**Finding a crystal with a set elastic constant C13 among crystals that contain indium**

The task was to find, among 9 crystals that contain indium, one whose elastic constant C13 was 47.78 GPa within 3.00 GPa. Candidates were calculated one at a time with SevenNet-l3i5 in SevenNet. The mean nearest-neighbour distance of each candidate was known from earlier calculations:

| candidate | mean nearest-neighbour distance (Å) |
|---|---|
| GaInCu2O4 (P-3m1) | 1.9193 |
| LiInSe2 (P-4m2) | 2.5854 |
| AlInCu2O4 (P-3m1) | 1.9122 |
| GaIn4As5 (R3m) | 2.6233 |
| ScInN2 (P3m1) | 2.1351 |
| ScInCdO4 (R3m) | 2.1377 |
| AlGa4InSb6 (P3m1) | 2.7090 |
| Sc2GaInS6 (R3) | 2.5015 |
| Ba2NbInO6 (P4/mmm) | 2.2152 |

Earlier results for crystals that contain indium showed that those with a larger mean nearest-neighbour distance mostly had a lower elastic constant C13, and this guided the choice. First, ScInCdO4 was calculated and gave 86.54 GPa. To bring the value down, we picked LiInSe2, with a larger mean nearest-neighbour distance of 2.5854 Å, and obtained 23.00 GPa. From a straight line through the two latest results, the target lay near a mean nearest-neighbour distance of 2.4108 Å. We took Sc2GaInS6, at 2.5015 Å, and obtained 48.39 GPa. That matched the target of 47.78 GPa, so the search stopped after three runs.